Using UPET with PET-OMAD-S, we search for the biaxial strain in the (100) plane at which the volume per atom of TiNbO4 (Cmmm) equals 10.654 Å³ within 0.030 Å³. The runs are restricted to -3, -2, -1 and 0 %, and no other settings can be used.

We start at 0 %, which gives 10.995 Å³. The current value is too high, and stretching a crystal usually gives it more volume. This points towards −1 %, where the result is 10.821 Å³.

From a straight line through the two most recent points, the target lies near −2.0 %. At −2 %, the nearest available setting, the result is 10.646 Å³. The target of 10.654 Å³ is met within the tolerance, and the search ends here.